# Selecting by shear modulus among crystals that contain cadmium

My question here is which of 9 crystals that contain cadmium reaches a shear modulus of 22.28 GPa, with a tolerance of 0.60 GPa. I answered it by calculating candidates one after another with rev-vdW-DF2 in CP2K. The following table summarises the formation energy of each candidate, taken from calculations carried out earlier.

```
candidate   structure  formation energy (eV/atom)
Cd2Bi2Se5       P-3m1                      -0.461
Cd2TeS         P4/mmm                      -0.383
CdBi4Te7        P-3m1                      -0.282
ScCd        CsCl type                      -0.307
Cd5Te4Se       I4/mmm                      -0.394
CsRbCd2Br6      Fm-3m                      -1.484
ZnCd3Te4         P3m1                      -0.488
ZnCd3Se3S         R3m                      -0.650
TaCdSe2         P-6m2                      -0.595
```

For crystals that contain cadmium, previous results indicate that the shear modulus is mostly higher when the formation energy is higher. This tells me which candidate to take next.

I began with Cd2TeS, for which the shear modulus comes out as 27.75 GPa.

Too high. The next choice is therefore ZnCd3Se3S, with a lower formation energy of -0.650 eV/atom. Its result is 16.12 GPa.

On a linear estimate, the target corresponds to a formation energy of about -0.509 eV/atom. Among the candidates not yet tried, ZnCd3Te4 is closest with -0.488 eV/atom. Its result is 13.84 GPa.

Contrary to expectation, ZnCd3Te4 moves the result away from the target. The formation energy is thus only a partial guide, but I keep to the search. Since the value falls short of the target, the next candidate should have a higher formation energy. I chose Cd5Te4Se (-0.394 eV/atom) and obtained 22.39 GPa.

This crystal is the one sought, and four runs were enough to find it.